## In search of the right biaxial strain in the (0001) plane: the volume per atom of TlCuO2 (P6_3/mmc)

My question here is simple: what biaxial strain in the (0001) plane brings the volume per atom of TlCuO2 (P6_3/mmc) to 15.92 Å³, give or take 0.05 Å³? To find out, I ran SevenNet-l3i5 calculations in SevenNet. Only the following settings could be computed: -1.5, 0, +1.5 and +3 %.

My first run, at +1.5 %, gives 16.26 Å³. So far the value was too high. It is well established that stretching a crystal usually gives it more volume, so the next setting to try was 0 %, and it gave 15.93 Å³. This falls within the tolerance, and I stopped there.